# Matching a target density in TaW2N3 (R32) by varying the biaxial strain in the (0001) plane

The target is a density of 15.50 g/cm³ for TaW2N3 (R32), to within 0.03 g/cm³. Runs with MACE-MPA-0 in MACE 0.3.16 at different values of the biaxial strain in the (0001) plane are used to locate it. The available settings for this search are 0, +1, +2 and +3 %, so the answer has to be taken from these alone.

The initial setting is 0 %, and it gives 16.10 g/cm³. With the value too high, the choice of the next setting follows from the fact that stretching a crystal usually lowers its density. Accordingly, +2 % is tried next, and it yields 15.69 g/cm³.

From a straight line through the latest two values, the target falls at roughly +2.9 %. Running the nearest setting, +3 %, gives 15.50 g/cm³. Since this matches the target of 15.50 g/cm³ within the tolerance, no further runs are needed.